Candidates: 14 crystals of space group R-3m. Wanted: a maximum zone-centre phonon frequency without LO shift of 506 cm⁻¹, allowing 70 cm⁻¹. Each is calculated in turn with PBEsol in VASP 6.6.1. From previous calculations, the bulk modulus of each candidate is as follows.

```
candidate   bulk modulus (GPa)
CaCN2                     75.0
AlCuSe2                   65.5
BaHgF4                    76.8
CdPbS2                    71.6
LiBiTe2                   34.1
TiMo3                    235.8
Sr2HN                     44.4
CsLuF4                    59.4
LaZrN2                   193.8
RbLuTe2                   31.0
K5ICl4                    17.0
Sc2Al2InN5               220.8
PbCN2                     64.2
CsYS2                     45.8
```

Past results for crystals of space group R-3m: where the bulk modulus is higher, the maximum zone-centre phonon frequency without LO shift is mostly higher too. Choosing candidates on that basis.

First candidate: CsYS2, maximum zone-centre phonon frequency without LO shift 268 cm⁻¹. Result below target. Next candidate CaCN2, whose bulk modulus of 75.0 GPa is higher. It gives 2074 cm⁻¹. That is above the target. Moved to a lower bulk modulus with CsLuF4, at 59.4 GPa. Result: 479 cm⁻¹. This is the crystal sought (target 506 cm⁻¹). Search stopped after three runs.